## Searching films that contain bismuth for a target ionisation energy

Which of 8 films that contain bismuth has an ionisation energy of 7.48 eV, to within 0.02 eV? We calculate the ionisation energy one candidate at a time with LDA in CP2K. The crystal structures were relaxed beforehand with PBEsol.

Here are the band gaps of the candidates, from calculations done before.

| candidate | crystal structure | film | band gap (eV) |
|---|---|---|---|
| NaBiTe2(11-20) | R3m | 7.9 Å | 0.836 |
| TiAlBi2O6(11-20) | R-3 | 11.1 Å | 0.989 |
| Na6BiSb(11-20) | P-6m2 | 5.4 Å | 0.403 |
| BiVO4(001) | I4_1/a | 8.7 Å | 1.868 |
| Ga3Bi2P(100) | Imm2 | 8.5 Å | 0.579 |
| Al3InBi3As(010) | Cm | 8.9 Å | 0.688 |
| Ga2In2BiP3(010) | Cm | 4.1 Å | 1.418 |
| Tl2BiSbSe4(010) | C2/m | 8.4 Å | 0.985 |

The choice is guided by a trend seen in earlier results for films that contain bismuth: a larger band gap mostly means a higher ionisation energy.

The first candidate is NaBiTe2(11-20), and its ionisation energy comes out as 5.09 eV. This is too low, so we go to a crystal with a larger band gap: BiVO4(001), whose band gap is 1.868 eV. It gives 7.48 eV. BiVO4(001) gives 7.48 eV, which meets the target. We needed two runs.